## Searching among crystals of two elements for a given minimum direct gap

This section seeks, among 13 crystals of two elements, a crystal whose minimum direct gap equals 6.0 eV to within 0.2 eV, with each candidate calculated in turn using PBE0@PBE as implemented in GPAW. The calculations start from crystal structures that had already been relaxed with PBE.

For all candidates the mean atomic mass is known in advance, as the following table shows.

| candidate | structure | mean atomic mass (u) |
|---|---|---|
| Lu2O3 | R-3 | 79.6 |
| ZrO2 | rutile | 41.1 |
| CdF2 | fluorite | 50.1 |
| Ga2S3 | Cc | 47.1 |
| Si3N4 | P31c | 20.0 |
| SiO2 | P4_2/mnm | 20.0 |
| Al2Se3 | Cc | 58.2 |
| Ag2S | Pn-3m | 82.6 |
| OsSi | P2_13 | 109.2 |
| TlBr | rock salt | 142.1 |
| CaO | rock salt | 28.0 |
| InP | wurtzite | 72.9 |
| Ga2Te3 | Cc | 104.4 |

Previous results for crystals of two elements suggest an opposing trend: where the mean atomic mass is higher, the minimum direct gap is mostly smaller, and the search draws on this.

The first crystal calculated is Ag2S, which gives 3.3 eV. The result lies below the target, so the next candidate should have a lower mean atomic mass. This is ZrO2, whose mean atomic mass is 41.1 u, and it yields 6.3 eV. The last two results, joined by a straight line, point to a mean atomic mass of about 45.2 u. The search therefore continues with Ga2S3, whose mean atomic mass of 47.1 u is the closest among those left, and obtains 3.5 eV. After three runs, the search ends without a match. Taken together with the rule that guided the selection, the results so far place the wanted crystal at a mean atomic mass between 41.1 u and 47.1 u, yet none of the candidates still untried falls within that interval. The closest result obtained was that of ZrO2, at 6.3 eV.